We look for a maximum atomic spin moment of 6.96 μB, within 0.10 μB, among 11 crystals of space group P6_3/mmc. Each candidate is calculated separately. The method is PBE+U, the program VASP.

The table shows the volume per atom for each candidate. These values come from earlier calculations.

| candidate | volume per atom (Å³) |
|---|---|
| EuNiAs | 21.24 |
| Ba3CoIr2O9 | 13.78 |
| Rb3MnNi2F9 | 15.38 |
| K3MnCo2F9 | 15.20 |
| K3Co2F9 | 15.38 |
| Cs3MnCo2F9 | 16.88 |
| Cs3Mn2ZnF9 | 17.27 |
| Rb3MnCo2F9 | 15.85 |
| Mn2Zn2Ga2O7 | 12.25 |
| Mn2CrGaO5 | 12.29 |
| GdPdPb | 23.95 |

Earlier results for crystals of space group P6_3/mmc show a pattern. Those with a larger volume per atom mostly have a larger maximum atomic spin moment. We use this to choose the next candidate. The first candidate is Cs3MnCo2F9. Its maximum atomic spin moment comes out as 4.66 μB. This is too low. So we pick a crystal with a larger volume per atom: GdPdPb, with 23.95 Å³. It gives 6.95 μB. With this crystal the search is complete.